Pressure needed for a chosen mean nearest-neighbour distance in CuAu (P4/mmm)

At what pressure does the mean nearest-neighbour distance of CuAu (P4/mmm) reach 2.6909 Å, within 0.0030 Å? Calculations with PBE in CP2K were used to find out. Calculations are available only at the following settings: 0, 3, 6, 9 and 12 GPa.

The search begins at 9 GPa, which gives 2.6760 Å. The value so far is too low. Since pressure usually brings the atoms closer together, the next setting to try is 3 GPa, which gives 2.7077 Å.

From the last two runs, a linear estimate places the target at about 6.2 GPa. At 6 GPa, the closest available setting, the result is 2.6912 Å. That is close enough to the target of 2.6909 Å, and the search ends.

The following table gathers the runs described above, listed in the sequence in which they were made.

```
pressure (GPa),mean nearest-neighbour distance (Å)
9,2.6760
3,2.7077
6,2.6912
```